The question is which of 8 crystals that contain oxygen has a density of 2.264 g/cm³, within 0.070 g/cm³. We calculate the density one candidate at a time, with BLYP+D3(BJ) in SIESTA. Each candidate's mean atomic mass is known in advance. Here they are.

```
candidate         structure  mean atomic mass (u)
CdSiO3                 R-3c                  37.7
CdO                wurtzite                  64.2
In2O3                   R-3                  55.5
GaInCu2O4             P-6m2                  47.0
CuAg7O4                R-3m                  73.6
SrSnO3     cubic perovskite                  50.9
MgGeO3                  R-3                  29.0
NaNO2                  Imm2                  17.2
```

Earlier results for crystals that contain oxygen show that those with a higher mean atomic mass mostly have a higher density, and this guides the choice.

1. For GaInCu2O4, the first candidate, the density is 6.068 g/cm³.
2. That is too high, so we turn to a crystal with a lower mean atomic mass: NaNO2, whose mean atomic mass is 17.2 u. It gives 2.226 g/cm³.

This crystal satisfies the requirement, and we can stop after two runs.